Problem: at which biaxial strain in the (0001) plane does the maximum zone-centre phonon frequency without LO shift of Fe (hcp) reach 396.2 cm⁻¹, within 1.0 cm⁻¹? We answer this with calculations using optB88-vdW in SIESTA. Runs are possible only at the settings 0, +0.5, +1 and +1.5 %.

The first run is at 0 %. It gives 399.1 cm⁻¹. The first setting lies at the end of the range. Its value is too high. So the search continues on the one side that is left, with +1 %. This gives 393.8 cm⁻¹. A linear estimate from the last two runs gives about +0.55 %. The nearest setting we can use is +0.5 %. There the value is 396.7 cm⁻¹. The tolerance is met. The search took three runs.